Crystals that contain zinc: looking for a chosen band gap

The aim is a crystal with a band gap of 2.338 eV, within 0.100 eV, chosen from 10 crystals that contain zinc. Candidates are calculated one by one with mBJ in VASP 6.6.1. The crystal structures had been relaxed beforehand with a different method, r2SCAN.

What I have to start with is the mean atomic mass of each candidate, listed below.

| candidate | structure | mean atomic mass (u) |
|---|---|---|
| ZnCd4SeS4 | Cm | 72 |
| ZnGeAsP | P-4 | 61 |
| Cu2ZnSnSe4 | I-42m | 78 |
| Zn4Si3GeN8 | P-4 | 33 |
| MgZnW2N4 | Imm2 | 64 |
| ZnS | wurtzite | 49 |
| Mg3ZnS4 | C2/m | 33 |
| Zn2Hg3Te5 | Imm2 | 137 |
| Zn2SiGeP4 | Pc | 44 |
| MgZnGe2O4 | Cm | 37 |

For crystals that contain zinc, I know from earlier results that the band gap mostly falls as the mean atomic mass rises. Where I need a smaller band gap, I pick a candidate whose mean atomic mass is higher. To begin, I calculate Cu2ZnSnSe4 and obtain a band gap of 0.212 eV. Since the value lies below the target, I choose a crystal with a lower mean atomic mass. This is Zn4Si3GeN8 (33 u), which gives 3.869 eV. A linear estimate from the last two runs gives a mean atomic mass of about 52 u. The closest candidate still available is ZnS, at 49 u, and it comes out at 3.844 eV. The result is too high. The next candidate should have a higher mean atomic mass, so I take ZnCd4SeS4, with 72 u, and obtain 2.383 eV. That is within the tolerance, so this is the crystal I was looking for.